Using SevenNet-0 in SevenNet 0.13.0, we looked for the biaxial strain in the (001) plane at which the in-plane stress of ScInCu2O4 (P2/m) equals 1.0 GPa to within 0.2 GPa. Runs are only possible at the following settings: -1, -0.5, +0.5 and +1 %.

The search begins at −0.5 %, where the value is −1.0 GPa.

Our current value is too low. Physics points the way here: more stretching needs more tensile stress. Following that, we moved to +0.5 % and obtained 0.9 GPa.

This lies within the tolerance of the target, so the search ends here, after two runs.